Among 15 crystals that contain nickel, one is sought whose density equals 8.2 g/cm³ to within 0.3 g/cm³. Candidates are calculated one by one with PBE in VASP 6.6.1. Listed below is the mean atomic mass, already available, for each candidate.

| candidate | mean atomic mass (u) |
|---|---|
| Fe2Ni5Ir (I4/mmm) | 74.7 |
| FeNi3 (R-3m) | 58.0 |
| Al4NiCu2Ir (Cmmm) | 60.7 |
| Fe3NiPdPt (Amm2) | 88.0 |
| NaLiNi2O4 (P2/m) | 26.4 |
| FeNi3B2 (Fmm2) | 42.3 |
| Ni2PI (Pmn2_1) | 68.8 |
| CoNi2RuSi8 (P2/m) | 41.8 |
| CeNi4Pb (Cmmm) | 97.0 |
| FeNiIr2 (P-6m2) | 124.7 |
| MnFe2Ni (P3m1) | 56.3 |
| Ni3Sn4 (C2/m) | 93.0 |
| NiAu2O4 (I4_1/a) | 73.8 |
| LiAl2Ni (Heusler) | 29.9 |
| Hf3Ni2Si3 (Cmcm) | 92.1 |

Among crystals that contain nickel, a higher mean atomic mass has mostly gone with a higher density in earlier results. The choice of candidates follows this.

For the first candidate, FeNiIr2, the calculated density is 15.9 g/cm³. This is too high, so a crystal with a lower mean atomic mass is next: MnFe2Ni, with 56.3 u. It gives 8.7 g/cm³. The value lies above the target. Next comes FeNi3B2, which has a lower mean atomic mass, namely 42.3 u, and gives 7.9 g/cm³. The search is complete. This crystal is the one that was looked for.